Selection of crystals of three elements by maximum zone-centre phonon frequency without LO shift

PET-OMat-S calculations in UPET are used to find, among 16 crystals of three elements, one with a maximum zone-centre phonon frequency without LO shift of 265.14 cm⁻¹. A result within 20.00 cm⁻¹ counts as a match. Candidates are calculated one by one.

Earlier calculations give the mean nearest-neighbour distance of each candidate. They are listed below.

```
candidate,mean nearest-neighbour distance (Å)
Mg7Te5Se2 (R3m),2.720
Al7Cu2Ru5 (P4/mmm),2.577
Sc4In3N7 (C2/m),2.258
Zn2TeS (P6_3mc),2.447
W3Si5Ge (Cm),2.616
TiNi4Ge3 (Im-3m),2.562
ZnRu3N (Pm-3m),2.167
TiAl10W (P312),2.771
TaMo2Si6 (C222),2.551
BaSrMg4 (P6_3mc),3.407
InAu2Sb3 (Imm2),2.740
Si6GeC7 (I-4m2),1.903
HfTa2C3 (P-3m1),2.255
AlIn3Sb4 (P-43m),2.779
AlCuAg (C2/m),2.609
VCo4Ni5 (P4/mmm),2.446
```

For crystals of three elements, the maximum zone-centre phonon frequency without LO shift mostly falls as the mean nearest-neighbour distance rises. Earlier results show this. The choice of the next candidate follows it.

First candidate: Zn2TeS, with a maximum zone-centre phonon frequency without LO shift of 305.62 cm⁻¹.

This is too high. A crystal with a larger mean nearest-neighbour distance is next: TaMo2Si6, with 2.551 Å. It gives 417.18 cm⁻¹.

The result for TaMo2Si6 moved away from the target, against the rule of thumb. The mean nearest-neighbour distance is not all that counts. Since the value is too high, TiAl10W is tried next for its larger mean nearest-neighbour distance of 2.771 Å. It gives 373.44 cm⁻¹.

A straight line through the last two results puts the target at a mean nearest-neighbour distance of about 3.316 Å. Of the candidates left, BaSrMg4 comes nearest, with 3.407 Å. It gives 211.60 cm⁻¹.

This is too low. A crystal with a smaller mean nearest-neighbour distance is next: AlIn3Sb4, with 2.779 Å. It gives 271.38 cm⁻¹.

The search ends with this crystal, after five runs. Its result is within the tolerance.